This page tracks a search among 10 crystals that contain tungsten. The goal is a maximum zone-centre phonon frequency without LO shift of 617.95 cm⁻¹, give or take 20.00 cm⁻¹. Candidates are calculated one by one with PBE in SIESTA. For each candidate, the mean nearest-neighbour distance is known from earlier calculations. The table lists these values.

| candidate | structure | mean nearest-neighbour distance (Å) |
|---|---|---|
| WN | WC type | 2.21 |
| Ir3W | Cu3Au type | 2.75 |
| MnWO4 | Cmmm | 1.96 |
| NiPtW2 | Pmmm | 2.63 |
| W3P2C | R32 | 2.36 |
| NbAlW | P-6m2 | 2.70 |
| NbWO4 | Cmmm | 2.01 |
| WP | WC type | 2.47 |
| VWN2 | P-6m2 | 2.13 |
| Ni2W | I4/mmm | 2.53 |

Earlier results for crystals that contain tungsten show a trend. Those with a larger mean nearest-neighbour distance mostly have a lower maximum zone-centre phonon frequency without LO shift. We use this to guide the choice.

1. Candidate 1 is MnWO4. It gives 673.13 cm⁻¹.
2. Since the value is too high, we look for a larger mean nearest-neighbour distance. NbWO4 has 2.01 Å. It gives 670.51 cm⁻¹.
3. Too high. We move to a larger mean nearest-neighbour distance and try VWN2 (2.13 Å). The result is 609.34 cm⁻¹.

The result is close enough to the target. So this crystal is the one we wanted.